### Locating a crystal with a specified minimum optical phonon frequency among crystals of space group R3m

Which of the 11 crystals of space group R3m has a minimum optical phonon frequency of 32 cm⁻¹, to within 3 cm⁻¹? The minimum optical phonon frequency is calculated for one candidate at a time with PET-OMat-S in UPET. For reference, the table below lists the bulk modulus of every candidate, taken from earlier calculations.

```
candidate	bulk modulus (GPa)
Ga5Sb4As	46.31
Co2NiPtSi8	145.54
SrTiNi2As2	82.14
CuAgBr2	33.79
SiGeSn3	43.98
KCrSeS	48.59
GaB3SbAs3	94.88
VInGeC	70.70
Al2Cu2Ag	107.10
Mg2ZnNiSn2	57.97
YScAl2N4	195.34
```

The search draws on a trend seen in earlier results for crystals of space group R3m, where a higher bulk modulus mostly comes with a higher minimum optical phonon frequency.

First, SrTiNi2As2 is calculated, giving 72 cm⁻¹. As the value exceeds the target, a crystal with a lower bulk modulus is chosen next. This is CuAgBr2, at 33.79 GPa, and the result is 24 cm⁻¹. A linear estimate from the last two results suggests a bulk modulus of roughly 41.85 GPa. The nearest remaining candidate is SiGeSn3, at 43.98 GPa, which yields 29 cm⁻¹. That matches the target within the tolerance, and the search stops.